Finding the share of In replaced by Al that sets the lattice parameter c of GaIn2As3 (Imm2)

At which share of In replaced by Al does the lattice parameter c of GaIn2As3 (Imm2) reach 5.8007 Å, within 0.0100 Å? We answer this with PBEsol calculations in VASP. The available settings are 0, 25, 50, 75 and 100 %. No other settings can be run.

We start at 100 %. The result is 5.6736 Å.

After a first run at the end of the range that came out too low, only one direction is left. 75 % gives 5.7394 Å.

A straight line through the last two points gives about 52 %. The nearest available setting is 50 %. It yields 5.8031 Å.

That matches 5.8007 Å within the tolerance, and the search is done.

The runs appear below in the order in which they were done.

| share replaced (%) | c (Å) |
|---|---|
| 100 | 5.6736 |
| 75 | 5.7394 |
| 50 | 5.8031 |